The search covers 10 crystals of four elements and looks for a transverse speed of sound of 1.44 km/s, allowing 0.10 km/s. Candidates are calculated singly with PET-OMAD-S, using UPET. The table below lists the volume per atom of each candidate, as known from earlier calculations.

```
candidate           volume per atom (Å³)
CuAu3Sn2Sb2 (P2)                    21.8
Zr2HfC2N (P3m1)                     12.3
Mg2Hg2Te3Se (Fmm2)                  32.2
B5SbAs2P2 (R3m)                     13.6
Ga3SbPN (P3m1)                      19.4
Al2GaSbAs2 (I-4m2)                  24.8
Nb3V3CN5 (Cm)                        9.5
Al2In4PN5 (Cm)                      15.0
GeSn2Te2Se2 (C2/m)                  27.4
TiPtSiGe (P2_1)                     15.7
```

Earlier results for crystals of four elements indicate that a larger volume per atom mostly goes with a lower transverse speed of sound, and the workflow uses this to choose among the candidates.

The search starts with Ga3SbPN, and the calculation gives 2.16 km/s. This is too high, so the next candidate should have a larger volume per atom. The choice is CuAu3Sn2Sb2, whose volume per atom is 21.8 Å³, and it gives 1.46 km/s. With this value the crystal meets the requirement, and no further candidates need to be calculated.